# Finding a crystal with a chosen electron affinity among films that contain aluminium

Out of 12 films that contain aluminium, we look for one with an electron affinity of 2.16 eV, within 0.10 eV, and compute the electron affinity one candidate at a time with PBE0@PBE in GPAW. The geometry comes from another method: we relax each crystal structure with PBE before computing anything else. We know the band gap of every candidate from earlier calculations. The table shows them.

<table>
<tr><th>candidate</th><th>crystal structure</th><th>film</th><th>band gap (eV)</th></tr>
<tr><td>YAlO3(11-20)</td><td>R-3c</td><td>5.3 Å</td><td>6.275</td></tr>
<tr><td>Al2GaP3(010)</td><td>Imm2</td><td>5.8 Å</td><td>1.878</td></tr>
<tr><td>AlB2P3(110)</td><td>Cmc2_1</td><td>10.3 Å</td><td>2.393</td></tr>
<tr><td>AlGaWO6(100)</td><td>P-42_1m</td><td>4.6 Å</td><td>5.105</td></tr>
<tr><td>Al2SbP(11-20)</td><td>R3m</td><td>4.1 Å</td><td>3.219</td></tr>
<tr><td>Al2AsP(010)</td><td>Cm</td><td>11.9 Å</td><td>2.457</td></tr>
<tr><td>HfAlN2F(11-20)</td><td>P-6m2</td><td>11.6 Å</td><td>2.447</td></tr>
<tr><td>AlGa2P3(100)</td><td>Cmc2_1</td><td>5.8 Å</td><td>2.586</td></tr>
<tr><td>AlGa2P2N(100)</td><td>Imm2</td><td>3.6 Å</td><td>2.676</td></tr>
<tr><td>Al2O3(100)</td><td>C2/m</td><td>11.6 Å</td><td>6.822</td></tr>
<tr><td>GaAlSb2(11-20)</td><td>R3m</td><td>4.4 Å</td><td>2.404</td></tr>
<tr><td>TaAlO4(010)</td><td>Pbcn</td><td>5.7 Å</td><td>6.958</td></tr>
</table>

We lean on a trend from earlier results. In films that contain aluminium, the ones with a larger band gap mostly show a smaller electron affinity, and that tells us where to look. First up is AlGaWO6(100). It comes out at 4.28 eV. That is too high, so we pick a crystal with a larger band gap: TaAlO4(010), at 6.958 eV, which gives 2.18 eV. Here we find it: this is the crystal we are after.